## GeSnSb2Te5 (R3m): finding the biaxial strain in the (0001) plane for a given mean nearest-neighbour distance

For GeSnSb2Te5 (R3m), which biaxial strain in the (0001) plane gives a mean nearest-neighbour distance of 2.9696 Å, within 0.0020 Å? Each run is a rev-vdW-DF2 calculation in VASP. Runs can be made only at -3.6, -2.4, -1.2 and 0 %. Settings in between cannot be run.

The first run is at 0 %. It gives 2.9922 Å.

Because stretching a crystal usually moves its atoms apart and the current value is too high, the next setting to try is −2.4 %. This yields 2.9686 Å.

The target was 2.9696 Å. This result is within the tolerance, so the search ends.